Our aim was to locate the biaxial strain in the (0001) plane at which SrMg2N2 (P-3m1) has a density of 3.844 g/cm³, allowing a deviation of 0.010 g/cm³, and we did this through a series of PBE calculations in Quantum ESPRESSO 7.5. The calculations could only be carried out at -3.6, -2.4, -1.2 and 0 %, so the answer has to be read from these settings.

We began at 0 % and obtained 3.719 g/cm³. The value obtained so far was too low, and since stretching a crystal usually lowers its density, the search moved to -1.2 %, which gave 3.784 g/cm³.

The last two runs, joined by a straight line, point to about -2.3 %. At -2.4 %, the nearest setting we could use, the calculation gave 3.851 g/cm³. The result matches the target of 3.844 g/cm³ within the tolerance, and with three runs made the search was finished.